Among 11 phosphorus-doped crystals, we look for a maximum gap near the Fermi level of 1.59 eV, within 0.06 eV. One candidate at a time, r2SCAN calculations in the unnamed code give the maximum gap near the Fermi level.

Previous calculations supply the change in volume per atom for all candidates. We list them here.

| candidate | crystal structure | defect | change in volume (%) |
|---|---|---|---|
| Si2Ge3Sn | I-4m2 | P-doped, +1% biaxial strain in the (001) plane, cell of 30 atoms | -0.51 |
| AgBC4N4 | P-43m | P-doped, cell of 40 atoms | 0.69 |
| Ge3Sn | P3m1 | P-doped, cell of 36 atoms | -0.13 |
| SrZrO3 | Pnma | P-doped, cell of 40 atoms | 3.29 |
| InAlN2 | Cm | P-doped, cell of 32 atoms | 3.86 |
| Zn4SiSnO8 | F-43m | P-doped, cell of 56 atoms | 2.63 |
| SiSn | wurtzite | P-doped, cell of 36 atoms | 0.16 |
| Ba2LaTaO6 | R-3 | P-doped, cell of 30 atoms | 3.90 |
| Ge2SnTe2Se | Cm | P-doped, cell of 24 atoms | -4.21 |
| CdCu2SnS4 | I-42m | P-doped, cell of 32 atoms | 0.11 |
| ZnTe | zinc blende | P-doped, cell of 32 atoms | 1.32 |

The choice of candidates follows earlier results for phosphorus-doped crystals, in which those with a larger change in volume per atom mostly show a larger maximum gap near the Fermi level. The first candidate is P-doped SiSn, and its maximum gap near the Fermi level comes out as 0.22 eV. The result is too low. Next comes P-doped SrZrO3, whose change in volume per atom is larger at 3.29 %, and it yields 1.62 eV. So this crystal is the one we look for, found after two runs.